### A crystal with a set formation energy among crystals of space group C222

Search over 10 crystals of space group C222. Target formation energy: −0.4569 eV/atom within 0.0800 eV/atom. Each candidate is a separate LDA calculation in CP2K.

The volume per atom of each candidate is known from earlier calculations. The table below lists them.

| candidate | volume per atom (Å³) |
|---|---|
| SiSn | 20.57 |
| Y2Sc5AlN8 | 11.44 |
| Al5InP6 | 20.72 |
| TiGe2O6 | 16.95 |
| GeC2O6 | 10.12 |
| Al6AsP5 | 20.37 |
| In6SbAsP4 | 26.70 |
| Ga6AsP5 | 20.10 |
| Y2Sc5GaN8 | 11.58 |
| Si2CO6 | 11.28 |

The search relies on earlier results for crystals of space group C222. In these, the formation energy is mostly higher where the volume per atom is larger. Candidate 1 is SiSn. The calculated formation energy is 0.3086 eV/atom. Too high. So the next pick has a smaller volume per atom. TiGe2O6, with 16.95 Å³, gives −2.2764 eV/atom. The two latest results on a straight line point to a volume per atom near 19.50 Å³. Of the remaining crystals, Ga6AsP5 is closest, with 20.10 Å³. It gives −0.4084 eV/atom. This is the crystal the search was for. The search ends.